**Progress on finding a wanted transverse speed of sound among crystals that contain boron**

This report follows a search among 10 crystals that contain boron. The target is a transverse speed of sound of 7.5 km/s within 0.1 km/s, and we calculate each candidate with GFN1-xTB in tblite 0.8.0.

For every candidate, the mean atomic mass is known in advance. The table lists it.

| candidate | structure | mean atomic mass (u) |
|---|---|---|
| B2PN | P3m1 | 16.7 |
| B4AsPN2 | P1 | 22.1 |
| B2PN | Amm2 | 16.7 |
| B2PN | Pmn2_1 | 16.7 |
| AlB5As2P4 | Cm | 29.6 |
| B6PN5 | Cm | 13.8 |
| AlB5P6 | Cm | 22.2 |
| B6P5N | P31m | 19.5 |
| Al3BAsP3 | Pmm2 | 32.4 |
| B5As2P3 | R3m | 29.7 |

Earlier results for crystals that contain boron show that those with a higher mean atomic mass mostly have a lower transverse speed of sound, and this guides the choice.

1. We start with Al3BAsP3, which gives 3.6 km/s.
2. The result is too low, so we move to a crystal with a lower mean atomic mass: B2PN (P3m1), with 16.7 u. It gives 7.5 km/s.

This crystal meets the criterion, and the search closes.